Which of 8 crystals of three elements has a maximum zone-centre phonon frequency without LO shift of 433.29 cm⁻¹, to within 20.00 cm⁻¹? The maximum zone-centre phonon frequency without LO shift is obtained candidate by candidate from optB88-vdW calculations in CP2K. Earlier calculations give the volume per atom of each candidate, as listed in the following table.

| candidate | structure | volume per atom (Å³) |
|---|---|---|
| ZnSnAs2 | P-4m2 | 26.76 |
| ZrHfO4 | P-4m2 | 11.18 |
| AlGaBi2 | I-42d | 33.69 |
| TiTaN2 | P-3m1 | 10.39 |
| CaPd2P2 | I4/mmm | 17.12 |
| AlCuO2 | R-3m | 10.24 |
| ReTeS | P6_3mc | 21.64 |
| KCaBi | P4/nmm | 40.78 |

Earlier calculations on crystals of three elements indicate that volume per atom and maximum zone-centre phonon frequency without LO shift mostly move in opposite directions: a larger volume per atom usually accompanies a lower maximum zone-centre phonon frequency without LO shift. The candidates are chosen accordingly.

The first candidate is KCaBi, with a maximum zone-centre phonon frequency without LO shift of 188.36 cm⁻¹. The value lies below the target. The search therefore moves to ZnSnAs2, with a smaller volume per atom of 26.76 Å³, and obtains 230.40 cm⁻¹. Since the result is too low, ZrHfO4 is chosen next for its smaller volume per atom (11.18 Å³). Its calculation yields 642.28 cm⁻¹. A straight line through the last two results places the target at a volume per atom of about 19.09 Å³. Of the remaining candidates, CaPd2P2 comes closest (17.12 Å³) and gives 427.76 cm⁻¹. With its result inside the tolerance, this crystal is the one sought, and no further candidates are examined.